# Screening crystals of space group Imm2 by their formation energy

This section shows how to search a set of 12 crystals of space group Imm2 for a formation energy of -0.2400 eV/atom, within 0.0400 eV/atom. The formation energy of each candidate is calculated in turn with PW91 in SIESTA 5.4.2. We start from earlier calculations, which provide the mean nearest-neighbour distance of each candidate. The following table summarizes them.

```
candidate    mean nearest-neighbour distance (Å)
Mg2HgSeS2                                 2.5274
HfTa2Nb2C5                                2.2465
HfTaNb2MoC5                               2.2291
TaNbN2                                    2.2289
Al7As2P3N2                                2.2395
AlGaInSb3                                 2.7418
Ga3AsP2                                   2.4145
Ga7As2P3N2                                2.2758
In3AsP2                                   2.6086
AlGaTlSb3                                 2.7551
In7As2P3N2                                2.4691
TaNbSb2                                   2.8177
```

Among crystals of space group Imm2, a larger mean nearest-neighbour distance has mostly gone together with a higher formation energy in earlier results. This helps us decide which candidate to try next.

To begin with, we calculate Ga3AsP2 and find a formation energy of -0.4012 eV/atom.

The result lies below the target. We therefore turn to Mg2HgSeS2, which has a larger mean nearest-neighbour distance of 2.5274 Å, and obtain -1.0639 eV/atom.

Here the rule of thumb fails: the result for Mg2HgSeS2 is further from the target. The mean nearest-neighbour distance is a useful guide, but not a complete one. We are below the target, so we look for a larger mean nearest-neighbour distance. The choice falls on TaNbSb2, with 2.8177 Å, which gives 0.0241 eV/atom.

A straight line through the last two results places the target at a mean nearest-neighbour distance of about 2.7472 Å. Of the remaining candidates, AlGaInSb3 comes nearest, with 2.7418 Å, and it gives -0.1683 eV/atom.

The result lies above the target. We therefore turn to In3AsP2, which has a smaller mean nearest-neighbour distance of 2.6086 Å, and obtain -0.2517 eV/atom.

This crystal meets the target within the tolerance, which concludes the search.